Finding the pressure that gives AlCdSbS4 (I-4) a target band gap

For AlCdSbS4 (I-4), the pressure is varied until the band gap reaches 0.20 eV within 0.07 eV. Each run is a PBE calculation in SIESTA 5.4.2. Results are available for 0, 1.5, 3 and 6 GPa, and nowhere in between.

A first calculation at 0 GPa yields 1.05 eV. With the first run at an extreme setting and a result above the target, there is no room to go further out. The search continues with 1.5 GPa and obtains 0.68 eV.

A linear estimate from the previous two runs gives about 3.4 GPa. Next comes 3 GPa, the nearest available setting, with 0.35 eV. The last step went the right way but not far enough, so the next run goes further, to 6 GPa. It gives 0.00 eV. Although the target of 0.20 eV lies between the results for 3 GPa and 6 GPa, no available setting reaches it within the tolerance. These two settings are neighbours. The closest result belongs to 3 GPa, at 0.35 eV, and interpolating linearly gives about 4.3 GPa for the target.